Determination of the biaxial strain in the plane normal to [111] at which Ge (diamond) attains a specified shortest interatomic distance

This entry documents a search for the biaxial strain in the plane normal to [111] at which Ge (diamond) attains a shortest interatomic distance of 2.460 Å (tolerance 0.002 Å), using PBE in the unnamed code. The search is restricted to the computed settings, namely -2.08, -0.83, 0, +0.42, +1.25 and +1.67 %.

The first run, at +1.67 %, gives 2.500 Å. As stretching a crystal usually moves its atoms apart, and the value obtained so far was too high, the search continued with 0 %. The result was 2.495 Å. The change was in the correct direction but too small, so the search continues to -0.83 %, which gives 2.481 Å. A straight line through the last two runs reaches the target at about -2.07 %. The nearest available setting is -2.08 %, which gives 2.460 Å. As the result falls within the tolerance, the search is complete.